# A beginner's guide to choosing among crystals with the Heusler structure by Fermi velocity

We want to find, among 13 crystals with the Heusler structure, a crystal with a Fermi velocity of 6.486 ×10⁵ m/s, allowing 0.300 ×10⁵ m/s either way. The Fermi velocity is calculated for one candidate after another with PBEsol in VASP. The following table collects the volume per atom of each candidate from earlier calculations.

| candidate | volume per atom (Å³) |
|---|---|
| LiGa2Co | 12.130 |
| TaGaPt2 | 15.787 |
| YbInAu2 | 19.906 |
| TaRu2Sn | 15.765 |
| Al2NiRu | 12.453 |
| CrCo2Ge | 11.320 |
| LuRu2Sn | 16.860 |
| InCo2Ge | 13.302 |
| MnPt2Sn | 16.073 |
| TiMnCo2 | 11.877 |
| Ni2MoSn | 13.856 |
| TaAlNi2 | 12.966 |
| LiIn2Pt | 17.252 |

Earlier results tell us something helpful about crystals with the Heusler structure: those with a larger volume per atom mostly have a higher Fermi velocity. We let this guide the search.

Starting with CrCo2Ge, we get a Fermi velocity of 1.916 ×10⁵ m/s.

We are below the target, so we go to TaRu2Sn, whose volume per atom of 15.765 Å³ is larger. This gives 2.134 ×10⁵ m/s.

The result is below the target. Following the rule of thumb, we move to a larger volume per atom and choose YbInAu2 (19.906 Å³), which gives 9.878 ×10⁵ m/s.

A linear estimate from the last two results suggests a volume per atom of about 18.092 Å³. Among the crystals still left, LiIn2Pt is nearest, at 17.252 Å³. Its result is 10.820 ×10⁵ m/s.

The result for LiIn2Pt moved away from the target, against the rule of thumb. So the volume per atom is not all that counts, and we go on with the search. We are above the target, so we go to MnPt2Sn, whose volume per atom of 16.073 Å³ is smaller. This gives 6.458 ×10⁵ m/s.

This lies within the tolerance, so the search ends with this crystal.